# Search over biaxial strain in the (0001) plane for a given density of LaYAl2O6 (R32)

For LaYAl2O6 (R32), the biaxial strain in the (0001) plane is varied until the density is within 0.010 g/cm³ of 5.924 g/cm³. The runs use MACE-MPA-0+D3(BJ) in MACE 0.3.16. Results can be obtained for -2.4, -1.6, -0.8 and 0 %, and for no setting in between or beyond.

The first run, at -0.8 %, gives 5.992 g/cm³.

The value so far is too high. Since stretching a crystal usually lowers its density, the next setting is 0 %, which gives 5.921 g/cm³.

This is within the tolerance, and the search ends here.